### Finding the biaxial strain in the (010) plane that gives Sc2InBN4 (Cm) a target maximum zone-centre phonon frequency without LO shift

We search for the biaxial strain in the (010) plane that brings the maximum zone-centre phonon frequency without LO shift of Sc2InBN4 (Cm) to 981.66 cm⁻¹ ± 4.00 cm⁻¹. All runs use PBEsol in the unnamed plane-wave code. Runs are possible only at -1.5, -0.75, 0, +0.75 and +1.5 %.

A first calculation at 0 % yields 1021.66 cm⁻¹. This is too high. One run does not show which way to go, so a second run is made at +1.5 %. It gives 981.02 cm⁻¹.

The result meets the target of 981.66 cm⁻¹ within the tolerance. The search ends after two runs. For exactly 981.66 cm⁻¹, interpolation between runs gives a setting of about +1.476 %.